Ca2LaFeO6 (R-3): biaxial strain in the (0001) plane required for a given mean nearest-neighbour distance

For Ca2LaFeO6 (R-3), the biaxial strain in the (0001) plane giving a mean nearest-neighbour distance of 1.9941 Å, to within 0.0020 Å, was sought through a series of calculations with PBE in Quantum ESPRESSO. At no setting other than -3.6, -2.4, -1.2 and 0 % was a run possible.

The first run, at 0 %, gave 2.0352 Å.

The result up to this point was too high. Because stretching a crystal usually moves its atoms apart, the setting was changed to -2.4 %. This gave 2.0071 Å.

The straight line through the two most recent results crossed the target near -3.5 %. At -3.6 %, the nearest available setting, the result was 1.9939 Å.

This met the tolerance, and the search stopped after three runs.